HfSiC2 (R3m): finding the biaxial strain in the (0001) plane that gives a chosen density

For HfSiC2 (R3m) I wanted the biaxial strain in the (0001) plane at which the density reaches 7.07 g/cm³, within 0.03 g/cm³. I searched for it with PBEsol calculations in VASP. Runs can be done at -3, -1.5, 0, +1.5 and +3 % and at no other setting.

At -1.5 %, the first run gave 7.56 g/cm³.

The current value is too high. Stretching a crystal usually lowers its density, so I chose +1.5 % as the next setting. It gave 7.24 g/cm³.

A straight line through the last two runs reaches the target at about +3.1 %. The nearest setting available is +3 %, and it gave 7.09 g/cm³.

Since this lies within the tolerance, no further runs were needed. The search took three runs in total.